### Matching a required band gap among crystals of space group Cm

Which of 11 crystals of space group Cm has a band gap of 0.36 eV, within 0.05 eV? The band gap is calculated with PBE+D3(BJ) in GPAW for one candidate at a time. The table below lists the mean nearest-neighbour distance of each candidate, taken from calculations made earlier.

| candidate | mean nearest-neighbour distance (Å) |
|---|---|
| HfSn2Se4S2 | 2.6292 |
| Bi5SbTe9 | 3.0689 |
| GePbAs2 | 2.5987 |
| AlGa3O6 | 1.8939 |
| Nb2PdSe3S3 | 2.4606 |
| Ta2PdSe3S3 | 2.4546 |
| Ga6Te4SeS | 2.5074 |
| ReMo3Se2S6 | 2.4124 |
| Al2SeS | 2.3611 |
| Sb2AsPS6 | 2.3377 |
| AlGa2InS6 | 2.3267 |

Previous results for crystals of space group Cm show mean nearest-neighbour distance and band gap mostly moving in opposite directions, those with a larger mean nearest-neighbour distance having a smaller band gap. This guides the selection.

The calculation for the first candidate, AlGa3O6, yields 2.27 eV.

The result is too high. The next candidate therefore has a larger mean nearest-neighbour distance: GePbAs2, at 2.5987 Å, which gives 0.00 eV.

By a linear estimate, a mean nearest-neighbour distance of about 2.4869 Å should meet the target. Among the remaining crystals, Ga6Te4SeS lies nearest with 2.5074 Å. Its result is 0.82 eV.

After three runs, the search closes without a crystal of the required kind. The rule applied throughout, together with the values obtained, points to a mean nearest-neighbour distance between 2.5074 Å and 2.5987 Å, yet no remaining candidate lies in that range. Of the computed crystals, GePbAs2 comes nearest, with 0.00 eV.